Among 15 crystals of space group P-6m2 that contain carbon, a crystal with an elastic constant C11 of 424.2 GPa, within 10.0 GPa, was sought by calculating the elastic constant C11 of one candidate after another with PET-OMat-S in UPET. The candidates and their volume per atom, as known from earlier calculations, are set out below.

```
candidate  volume per atom (Å³)
TiTa2CN2                  10.80
Ga3InC3                   14.44
Ti4ZnPbC2                 14.88
Hf4AlGeC2                 16.36
HfTaC2                    13.90
Cr4GaSiC2                 10.88
Ti4ZnSiC2                 13.42
MgZr4AlC2                 18.20
Ge3C                      18.11
TaNb2C3                   11.70
Ta2MoCN2                  10.85
Mn4AlInC2                 11.84
TiNb2CN2                  10.93
Ti2MoSiC2                 11.97
Ti6CrGeC4                 12.23
```

In earlier results for crystals of space group P-6m2 that contain carbon, the elastic constant C11 mostly falls as the volume per atom rises, and this relation guided which candidate came next.

The first candidate is MgZr4AlC2, whose elastic constant C11 comes out as 208.4 GPa. As the value is below the target, HfTaC2 is chosen next for its smaller volume per atom of 13.90 Å³, and it gives 279.9 GPa. This is too low, so a crystal with a smaller volume per atom is taken next: TiNb2CN2, with a volume per atom of 10.93 Å³. It gives 494.8 GPa. According to a linear estimate, the target corresponds to a volume per atom of about 11.91 Å³. The candidate closest to this among those left is Ti2MoSiC2 (11.97 Å³), with a result of 347.3 GPa. A linear estimate from the two latest results places the target near a volume per atom of 11.43 Å³. The nearest remaining crystal is TaNb2C3 (11.70 Å³), which yields 426.4 GPa. This crystal is therefore the one that was sought, and the search ended there.